A target transverse speed of sound among crystals that contain indium

The aim is to find, among 11 crystals that contain indium, one with a transverse speed of sound of 2.29 km/s, within 0.09 km/s. Candidates are calculated one by one with PET-MAD-S 1.6+D3(BJ) in UPET 0.3.1.

Earlier calculations give the mean nearest-neighbour distance of each candidate:

```
candidate,structure,mean nearest-neighbour distance (Å)
In3SbAsP,Pm,2.61
Sc2In2N3F3,C2,2.08
YGa4InN6,Cm,1.98
In2CS,P3m1,2.27
Ga3InSb4,P-43m,2.67
In4SbAs3,Amm2,2.65
In3As2P,I-4m2,2.59
GaInAsN,P3m1,2.19
In4SbP3,Amm2,2.58
Al2Ga3InN6,P1,1.92
Sc3Al4InN8,R-3m,2.10
```

In earlier results for crystals that contain indium, mean nearest-neighbour distance and transverse speed of sound mostly move in opposite directions. A candidate with a larger mean nearest-neighbour distance is therefore expected to have a lower transverse speed of sound.

The first candidate is Sc2In2N3F3, with a transverse speed of sound of 3.16 km/s. Above the target. In2CS has a larger mean nearest-neighbour distance, 2.27 Å, and gives 2.40 km/s. Too high. Next comes In4SbP3, with a larger mean nearest-neighbour distance of 2.58 Å. Result: 2.25 km/s. A match. Search finished after three runs.